ZrTiSi2 (Pmm2): the pressure needed for a wanted lattice parameter a

Using r2SCAN in VASP, I look for the pressure at which ZrTiSi2 (Pmm2) reaches a lattice parameter a of 3.737 Å, within 0.001 Å. I can run calculations only at the following settings: 0, 3, 6 and 9 GPa.

The first run, at 6 GPa, gives 3.714 Å.

Result so far: too low. It is known that pressure usually shortens the lattice parameters, which points to 3 GPa. That run gives 3.722 Å.

The linear estimate from the last two runs is about -2.6 GPa. I run the closest setting, 0 GPa, and get 3.737 Å.

That is within the tolerance, so the search ends here.